Target: volume per atom of Mg3Zn2CdO6 (Pm) equal to 12.442 Å³ ± 0.005 Å³, varying the strain along [010] under uniaxial stress. Method: PBEsol, run in VASP. Only the settings -2.4, -1.6, -0.8 and 0 % can be computed.

The first run, at 0 %, gives 12.540 Å³. The current result is too high, and stretching a crystal usually gives it more volume. The search therefore moves to -1.6 %. Result: 12.479 Å³.

The linear estimate based on the last two runs is -2.57 %. At -2.4 %, the nearest setting available, the result is 12.444 Å³. The deviation from 12.442 Å³ is within the tolerance. The search is complete after three runs.